The aim is the pressure at which MoTe2 (P6_3/mmc) has a density of 8.97 g/cm³, to within 0.08 g/cm³. Calculations use PBE+D3(BJ) in the unnamed code. The choice is limited to -2, -1, 0, 0.3, 0.7, 1.5, 5, 7.5 and 10 GPa, since calculations are possible at these settings and at no others.

The search begins at 0 GPa, with a result of 8.04 g/cm³. It is known that pressure raises the density. Because the current value is too low, the next run used 5 GPa and obtained 8.71 g/cm³. Drawing a straight line through the last two results puts the target near 6.94 GPa. The run at 7.5 GPa, the nearest setting, gives 8.97 g/cm³. That result is within the tolerance, and the search stops after three runs.